To find the biaxial strain in the (001) plane at which YZr2Al3Ni3 (Imm2) has an in-plane stress of −4.636 GPa (within 0.400 GPa), I ran a series of MACE-MPA-0 calculations in MACE. The available settings are limited to -2.4, -1.2, +1.2 and +2.4 %, so the answer has to be taken from among these.

At +2.4 %, the calculation gives 3.893 GPa.

Because more stretching needs more tensile stress, and the current value is too high, the appropriate next step is −1.2 %. The run there gives −2.298 GPa.

Linearly, the target would be reached at about −2.6 %. The nearest setting available is −2.4 %, and it yields −4.655 GPa.

The result is within the tolerance, which ends the search after three runs.